# Which pressure gives TiCo (CsCl type) the Fermi velocity we want

The question is at which pressure the Fermi velocity of TiCo (CsCl type) reaches 3.348 ×10⁵ m/s, within 0.007 ×10⁵ m/s. I answered it with WC calculations in FLEUR. I took structures that had already been relaxed with PBEsol. The runs are limited to 0, 4, 8 and 12 GPa.

At 0 GPa, the first result is 3.295 ×10⁵ m/s. Since the first run already used a setting at the end of the range, there was nowhere to go but back. Its value had been too low. I moved to 4 GPa. That run gives 3.327 ×10⁵ m/s. A straight line through the last two runs reaches the target at about 6.6 GPa. The nearest available setting is 8 GPa, which gives 3.363 ×10⁵ m/s. No setting meets the tolerance. 4 GPa and 8 GPa are neighbours, and the target of 3.348 ×10⁵ m/s falls between their results. Both miss it by too much. The nearest is 8 GPa at 3.363 ×10⁵ m/s. Interpolating linearly, the target would be reached near 6.3 GPa.